For Sn2PbSe2S (P-3m1), we look for the biaxial strain in the (11-20) plane that brings the mean nearest-neighbour distance to 2.9335 Å, allowing a deviation of 0.0060 Å, and we do so by running optB86b-vdW calculations in VASP. Here the choice is limited: a run can be performed at -3.6, -2.4, -1.2 and 0 %, and at no other setting.

Our first run is made at 0 % and returns 2.9713 Å. To correct a value that is too high, we use the fact that stretching a crystal usually moves its atoms apart. It points to −1.2 % as the next setting, for which we find 2.9340 Å. This meets the target of 2.9335 Å within the tolerance, which brings the search to an end.